At which pressure does the lattice parameter c of InAgSe2 (I-42d) reach 11.77 Å, give or take 0.02 Å? Calculations with PBEsol in Quantum ESPRESSO 7.5 can answer that. Results can be obtained for 0, 1.5, 3 and 6 GPa and nothing in between.

To begin with, a run at 6 GPa gives 11.46 Å. The value so far is too low. Since pressure usually shortens the lattice parameters, the next setting to try is 1.5 GPa, which gives 11.76 Å. That is close enough, and the search ends.